Among 14 crystals that contain vanadium, we look for a shear modulus of 78 GPa, allowing 6 GPa. Candidates are calculated one after another with PET-OMAD-S in UPET. For each candidate, the volume per atom is already known from earlier calculations:

| candidate | structure | volume per atom (Å³) |
|---|---|---|
| TaNb2V3C6 | P-6 | 10.96 |
| Ta2V2CN3 | P-6m2 | 9.73 |
| Ba2ScVN4 | P4mm | 15.86 |
| V2WGe6 | C222 | 14.44 |
| TiVW2S8 | Cmm2 | 17.86 |
| Mg2VGaP4 | I-4 | 21.89 |
| Ta2VMoC4 | R-3m | 10.22 |
| TaNbV2O10 | P4 | 13.25 |
| Nb3VSiC3 | P3m1 | 11.74 |
| Sr2CaV2O7 | Amm2 | 11.79 |
| ZrV2B6 | R-3m | 8.54 |
| VCr | CsCl type | 11.88 |
| Ta3V | Fm-3m | 16.57 |
| V3Ag | Cu3Au type | 13.91 |

Since earlier results for crystals that contain vanadium mostly pair a larger volume per atom with a lower shear modulus, we choose candidates accordingly.

We start with Ta2V2CN3, which gives 161 GPa.

The result is above the target. Next is V3Ag, with a larger volume per atom of 13.91 Å³, giving 24 GPa.

The last two results point, on a straight line, to a volume per atom of about 12.26 Å³. The nearest remaining crystal is VCr, with 11.88 Å³, giving 37 GPa.

The result is below the target. Next is Ta2VMoC4, with a smaller volume per atom of 10.22 Å³, giving 162 GPa.

A linear estimate from the last two points suggests a volume per atom near 11.34 Å³. Of those left, TaNb2V3C6, at 10.96 Å³, comes closest and yields 108 GPa.

The value is above the target. The next candidate should have a larger volume per atom. Sr2CaV2O7 has 11.79 Å³, and it gives 82 GPa.

This crystal is the one we were looking for, and the search ends here after six runs.